We searched for the biaxial strain in the (001) plane that brought the volume per atom of Al3CoPtRu (P4mm) to 13.15 Å³, within 0.04 Å³, using PET-OMat-S calculations performed with UPET 0.3.1. The grid of settings comprised -3, -1.5, 0, +1.5 and +3 % only.

The search began at 0 %, where the value was 13.29 Å³.

The value obtained so far was too high. Since stretching a crystal usually gives it more volume, the next run used -1.5 %, which gave 13.07 Å³. The search ended without a suitable setting. The results for the neighbouring settings -1.5 % and 0 % bracketed the target of 13.15 Å³, yet both lay outside the tolerance. Of the two, -1.5 % came closest, giving 13.07 Å³, and a straight line between them reached the target at roughly -1.0 %.